For Ga4Mo (Immm), we look for the pressure giving a volume per atom of 16.4 Å³, accepting results within 0.1 Å³. The calculations use PET-OMat-S in UPET. Calculations can be carried out only at 0, 2, 4 and 8 GPa, so any answer is restricted to these settings.

We start at 0 GPa, which gives 17.6 Å³. At this point the result is too high. It is known that pressure lowers the volume per atom, so the search moves to 2 GPa, obtaining 17.3 Å³. A straight line through the last two runs reaches the target at about 8.0 GPa. The nearest available setting is 8 GPa, which gives 16.4 Å³. This lies within the tolerance, so the search ends.

A complete list of the runs, in chronological order, is given below.

| pressure (GPa) | volume per atom (Å³) |
|---|---|
| 0 | 17.6 |
| 2 | 17.3 |
| 8 | 16.4 |